### Control of the lattice parameter a of CoNi2PdSi8 (Cm) through the pressure

We sought the pressure at which the lattice parameter a of CoNi2PdSi8 (Cm) reaches 12.75 Å, within 0.01 Å. The lattice parameter a was calculated with PBEsol in VASP 6.6.1. Only 0, 1.5, 3 and 6 GPa are available as settings for the runs.

Starting at 0 GPa, we obtain 12.78 Å.

It is known that pressure usually shortens the lattice parameters. The result so far was too high, so the next setting was 1.5 GPa. This gave 12.74 Å. The result is close enough to 12.75 Å, so no further runs were needed.